Adjusting biaxial strain in the (001) plane to obtain a given volume per atom for SnPb2SeS2 (I4/mmm)

The question is at which biaxial strain in the (001) plane the volume per atom of SnPb2SeS2 (I4/mmm) reaches 28.02 Å³, within 0.05 Å³. I answer it with PET-OMat-S calculations in UPET. My calculations are restricted to the settings -0.75, 0, +0.75 and +1.5 %, so I cannot evaluate any value in between.

My first calculation is at 0 %, with a result of 27.32 Å³. The result so far is too low. Since stretching a crystal usually gives it more volume, I move to +1.5 %, which gives 28.05 Å³. This is within the tolerance, so I stop here.